# Finding the share of Si replaced by Sb that gives TiSi (Pnma) the lattice parameter a I want

To find the share of Si replaced by Sb at which TiSi (Pnma) has a lattice parameter a of 6.4828 Å (within 0.0100 Å), I ran a series of PBEsol calculations with Quantum ESPRESSO 7.5. The choice is restricted to 0, 6.25, 12.5 and 25 %, since those are the only settings at which runs can be made.

The first run, at 25 %, gives 6.6941 Å. The first run used the setting at the very end of the range, and its result was too high, so the search continued with the settings on the only side left, beginning with 12.5 %. It gave 6.5214 Å. Continuing in the same direction to 6.25 %, since the previous step did not go far enough, gives 6.4888 Å. That falls within the tolerance, so no further runs are needed.